Calculations with PBEsol in VASP 6.6.1 were used to determine at which pressure the mean nearest-neighbour distance of BaSnSO2 (P4/mmm) came to 2.3562 Å, within 0.0020 Å. Runs could be performed only at 0, 1.5, 3 and 6 GPa.

The first value obtained, at 0 GPa, was 2.3675 Å. The result up to this point had been too high. As pressure usually brings the atoms closer together, 3 GPa lay on the side that should correct this, and it gave 2.3461 Å.

A linear estimate from the last two runs put the target at about 1.6 GPa, so the next run was made at the nearest available setting, 1.5 GPa. It gave 2.3565 Å. Since this fell within the tolerance, the search stopped after three runs.